We searched among 12 crystals of two elements for one with a band gap of 8.9 eV, within 0.3 eV, calculating the band gap with mTASK in VASP for one candidate at a time. The crystal structures used in these calculations had been relaxed beforehand with r2SCAN+D3(BJ).

For all candidates, the mean atomic mass is available in advance and is summarized below.

| candidate | mean atomic mass (u) |
|---|---|
| HfSe2 (CdI2 type) | 112.14 |
| HgS (Pnma) | 116.33 |
| BTe (P-3m1) | 69.20 |
| NiO2 (P6_3mc) | 30.23 |
| CS2 (Pnma) | 25.38 |
| Te2C (Pnma) | 89.07 |
| SiF4 (C2/c) | 20.82 |
| SnS2 (R-3m) | 60.94 |
| CO2 (Pnma) | 14.67 |
| GeF4 (C2/c) | 29.72 |
| SnF4 (C2/c) | 38.94 |
| SnS2 (CdI2 type) | 60.94 |

Among crystals of two elements, earlier results indicate that a higher mean atomic mass is mostly accompanied by a smaller band gap. This relation was used to select the next candidate. The first candidate, SnS2 (R-3m), gives a band gap of 2.4 eV. The value falls short of the target, and we therefore selected CO2, whose mean atomic mass of 14.67 u is lower. Its calculation gives 9.9 eV. A straight line through the last two results puts the target at a mean atomic mass of about 20.84 u. Of the candidates left, SiF4 comes nearest, with 20.82 u. It gives 12.6 eV. The value for SiF4 departs further from the target, against the expected trend, so the mean atomic mass evidently does not determine the outcome on its own. We nevertheless continued the search. As the value lies above the target, the search continued with SnF4, which has a higher mean atomic mass of 38.94 u and gives 4.9 eV. Going by a linear estimate through the last two results, the target lies at a mean atomic mass near 29.53 u. Among the remaining crystals, GeF4 is closest with 29.72 u, and it gives 8.8 eV. The crystal thus meets the target of 8.9 eV within the tolerance and is the one the search was aimed at.